You wanted to know at which biaxial strain in the (010) plane SnPbTeS (Pmn2_1) has a density of 7.11 g/cm³, to within 0.01 g/cm³. I ran rev-vdW-DF2 in VASP at several settings to find out. For the setting itself, the options are limited to -3, -2, -1 and 0 %.

I started at −1 %, which gave 6.95 g/cm³. With the current value too low, and given that stretching a crystal usually lowers its density, the sensible next step was −3 %. It produced 7.12 g/cm³. With that, the target of 7.11 g/cm³ is met within the tolerance, and the search is done.